The task is to find the strain along [001] under uniaxial stress at which Hf2TiWO8 (Cmm2) has a maximum atomic spin moment of 0.587 μB, within 0.005 μB. The runs use PBEsol in Quantum ESPRESSO. The set of possible settings is fixed. It consists of -3.6, -2.4, -1.2 and 0 %.

First run: 0 %, giving 0.598 μB. The first run used a setting at one end of the range. Its result was too high. Only settings on one side remain. The next run uses -2.4 % and gives 0.552 μB. Between -2.4 % and 0 % the value crosses the target. The run at -1.2 % gives 0.586 μB. This lies within the tolerance. The search ends. The runs, interpolated, place exactly 0.587 μB near -1.10 %.

The following table gives each run in the order it was made.

```
strain (%),max. spin moment of an atom (μB)
0,0.598
-2.4,0.552
-1.2,0.586
```